Finding the biaxial strain in the (11-20) plane that gives GaAs (wurtzite) a set density

Using PBEsol in GPAW, we searched for the biaxial strain in the (11-20) plane giving a density of 5.279 g/cm³ for GaAs (wurtzite), to within 0.020 g/cm³. Runs were possible only at -3, -1.5, 0, +1.5 and +3 %.

We started at 0 %, which gave 5.218 g/cm³.

The result so far was too low. It is known that stretching a crystal usually lowers its density, so -3 % was chosen next and gave 5.426 g/cm³.

From a straight line through the last two points, the target lay at about -0.9 %. The run at -1.5 %, the nearest setting, gave 5.325 g/cm³.

Between the neighbouring settings -1.5 % and 0 % the result passed the target of 5.279 g/cm³, but both values were outside the tolerance. We therefore recorded -1.5 %, whose value of 5.325 g/cm³ was closest, and noted that a straight line between the two results reached the target at about -0.9 %.